For Ga4In2AsP5 (Cm) we seek the strain along [100] under uniaxial stress that brings its density to 4.69 g/cm³, allowing a tolerance of 0.01 g/cm³. The calculations are run with PBEsol in VASP. Runs are available at -3.6, -2.4, -1.2 and 0 % only, so the answer must be sought among these settings.

The first run, at 0 %, gives 4.61 g/cm³. As the current value is too low and stretching a crystal usually lowers its density, the search moves to −2.4 %. This gives 4.66 g/cm³. A linear estimate from the last two runs puts the target at roughly −3.8 %. The nearest setting we can use is −3.6 %, and there the result is 4.69 g/cm³. This meets the target of 4.69 g/cm³ within the tolerance, and the search ends after three runs.

The table that follows lists each run in turn, in the order in which it was made.

| strain (%) | density (g/cm³) |
|---|---|
| 0 | 4.61 |
| −2.4 | 4.66 |
| −3.6 | 4.69 |